Goal: find the strain along [010] under uniaxial stress at which the density of HfSnO4 (Cmmm) reaches 7.84 g/cm³, within 0.01 g/cm³. Calculations with MACE-MPA-0 in MACE answer this. The settings open to us are limited to -2, -1, 0, +1 and +2 %.

First run at -1 % gives 7.93 g/cm³. Next run: +1 %, chosen because the value is too high and stretching a crystal usually lowers its density. It gives 7.82 g/cm³. With the target between the values at -1 % and +1 %, the run at 0 % gives 7.87 g/cm³. The target of 7.84 g/cm³ is bracketed by 0 % and +1 %, adjacent settings whose results both fall outside the tolerance. The nearer one is +1 % (7.82 g/cm³). By straight-line interpolation the target would be reached at about +0.6 %.